Target: a minimum direct gap of 1.192 eV ± 0.009 eV for KNbSe2 (P6_3/mmc). Setting varied: biaxial strain in the (0001) plane. Method: PBE, run in VASP. Only the settings -3, -2, -1 and 0 % are available for runs.

The search starts at -3 %, which gives 1.297 eV. An extreme setting was tried first, and its value is too high. The search therefore moves to the remaining side, starting with -1 %, which yields 1.196 eV. The target 1.192 eV is met within the tolerance, and the search ends.